At which biaxial strain in the (0001) plane does the volume per atom of SiC (wurtzite) reach 10.894 Å³, within 0.040 Å³? Calculations with PBEsol in Quantum ESPRESSO 7.5 should answer this. Calculations can be done at -1.5, 0, +1.5 and +3 % and at no other setting.

Run one is at 0 % and yields 10.340 Å³. We are too low at the moment. Since stretching a crystal usually gives it more volume, +3 % is the sensible next step. It comes out at 10.908 Å³. That matches 10.894 Å³ within the tolerance, so no more runs are needed. By interpolation between the runs, the exact target of 10.894 Å³ would lie at about +2.93 %.